**Adjustment of thickness of a film with (11-20) faces to reach a specified band gap for MgZnO2 (P3m1)**

A target band gap of 2.251 eV for MgZnO2 (P3m1), within 0.010 eV, is approached by varying the thickness of a film with (11-20) faces, with each run computed using PBEsol in Quantum ESPRESSO 7.5. Calculations were restricted to 4.9, 6.5, 8.2 and 9.8 Å.

At 8.2 Å, a value of 2.140 eV is obtained. As this value lies below the target and the direction of change is not yet known, a second run is performed at 6.5 Å, giving 2.250 eV. The target of 2.251 eV is thus met within the tolerance, and no further runs were required.